### Searching crystals that contain copper for a crystal with a given mean nearest-neighbour distance

The task is to find which of 9 crystals that contain copper has a mean nearest-neighbour distance of 2.4823 Å, within 0.0400 Å. The mean nearest-neighbour distance is calculated for one candidate at a time with rev-vdW-DF2 in VASP.

The known mean atomic mass of the candidates is as follows.

\begin{tabular}{lr}
\hline
candidate & mean atomic mass (u) \\
\hline
Nb2CuRu (P4/mmm) & 87.6 \\
CaGaCuP2 (I-4m2) & 47.1 \\
Cu2GeSnO4 (Cm) & 47.8 \\
Al3NiCuRu (P4mm) & 50.7 \\
AlCuSb4Te8 (C2/m) & 114.2 \\
ZnCdCuO3 (P4mm) & 48.2 \\
CuGeO2 (P4/nmm) & 42.0 \\
In5Cu2Ag5 (P3m1) & 103.4 \\
Cd2CuCl2O2 (I4/mmm) & 55.9 \\
\hline
\end{tabular}

In crystals that contain copper, the mean nearest-neighbour distance is mostly larger when the mean atomic mass is higher, as earlier results show. The search uses this trend to pick candidates.

The first candidate is Cu2GeSnO4, with a mean nearest-neighbour distance of 1.9893 Å.

The result is too low, so the next candidate has a higher mean atomic mass: Nb2CuRu, with 87.6 u. It gives 2.7235 Å.

Since the value is above the target, a crystal with a lower mean atomic mass is chosen next. This is Cd2CuCl2O2, at 55.9 u, and it gives 2.3118 Å.

The search ends without a match. Based on the results so far and the rule that guided the search, the wanted crystal should have a mean atomic mass between 55.9 u and 87.6 u, but none of the untried candidates falls in this range. The closest result came from Cd2CuCl2O2, with 2.3118 Å.